Question: at which pressure does the lattice parameter c of NbW2CN2 (P3m1) reach 18.0860 Å, within 0.0010 Å? Calculations with PBEsol in VASP answer it. Runs are available only at 0, 2, 4 and 8 GPa.

At 2 GPa, the first run gives 18.1005 Å.

Too high. A second run at 0 GPa shows which way to go. It gives 18.0857 Å.

That is close enough to 18.0860 Å. Search done after two runs.